At what biaxial strain in its plane does TiSnS4 (single layer) reach a film height of 2.945 Å, within 0.006 Å? I addressed this with a series of PET-OMat-S calculations in UPET 0.3.1. Calculations can be carried out only at the following settings: -2, -1, 0, +1 and +2 %.

The initial calculation at 0 % resulted in 2.909 Å. The result is too low, but one point cannot show the direction of change, so I added a run at -1 %. This gave 2.941 Å. This lies within the tolerance around the target of 2.945 Å, so I ended the search after two runs.